**Which value of the thickness of a hydrogen-capped film with (11-20) faces gives Si3Ge (R3m) the required ionisation energy**

In this exercise we ask at which thickness of a hydrogen-capped film with (11-20) faces the ionisation energy of Si3Ge (R3m) reaches 5.03 eV, within 0.03 eV. We answer it with HSE06@PBE calculations in GPAW. Before these calculations, the crystal structures had been relaxed with r2SCAN. The available settings are limited to 3.9, 7.8, 11.6 and 15.5 Å.

Our first try is at 11.6 Å, and it comes out at 4.90 eV.

The value is below the target, but a single run does not show the direction. A second run at 3.9 Å gives 5.44 eV.

Since the target falls between the runs at 3.9 Å and 11.6 Å, the next setting is 7.8 Å, in between. The result is 5.01 eV.

That is within the tolerance of the target, so no further runs are needed.